For MgCdSn2O4 (Pm), we look for the pressure that gives a minimum direct gap of 1.11 eV (within 0.01 eV). Calculations with LDA in GPAW with local orbitals will tell us. The structures used here were not relaxed with the same method. They had been relaxed with PBE+D3(BJ) first. Our choice is limited to 0, 4, 8 and 12 GPa. Any other setting is outside what we can compute.

We begin with a run at 12 GPa. It returns 1.00 eV. The first run sat at the edge of the available settings. Its result was too low, so every remaining candidate lies on one side. We try 4 GPa and get 1.07 eV. Fit a straight line to the last two points. The target falls at roughly -0.6 GPa. So we run at 0 GPa, the nearest setting. We get 1.10 eV. The result lies within the tolerance. The search is over after three runs.